The search covers 17 crystals of three elements. The goal is a formation energy of −2.1907 eV/atom, within 0.0900 eV/atom. One by one, candidates get an r2SCAN calculation in VASP. The mean nearest-neighbour distance of every candidate is already known from earlier calculations. Here they are.

```
candidate  structure  mean nearest-neighbour distance (Å)
TaWMo3            Cm                               2.7279
ZrNbZn2         Amm2                               2.6393
SnPb2Se3       P-3m1                               3.0525
Hg4SnS5         R-3m                               2.7281
RuW3N4          P3m1                               1.9975
MgZrS3            Cm                               2.4810
Al3InO6         C2/m                               1.8268
TiSiGe          F222                               2.5797
Mg3Cu3Sb4      P-43m                               2.6729
TaBiO4          Cmmm                               2.0425
NaAgSe        P4/mmm                               2.8285
MgCu2S2        P-4m2                               2.4101
Nb3AlC2     P6_3/mmc                               2.3055
Th2MnN3         Immm                               2.1383
ScInN2         P-3m1                               2.2854
BaAg2O2     I4_1/amd                               2.1776
WMoO6           Imma                               1.8115
```

Earlier results for crystals of three elements show a pattern. Those with a larger mean nearest-neighbour distance mostly have a higher formation energy. This guides the choice of the next candidate. The first candidate is Nb3AlC2. Its formation energy comes out at −0.6883 eV/atom. That is too high. So the next crystal should have a smaller mean nearest-neighbour distance. We pick WMoO6, with 1.8115 Å. It gives −2.1919 eV/atom. That is close enough to −2.1907 eV/atom. The search among the crystals ends here.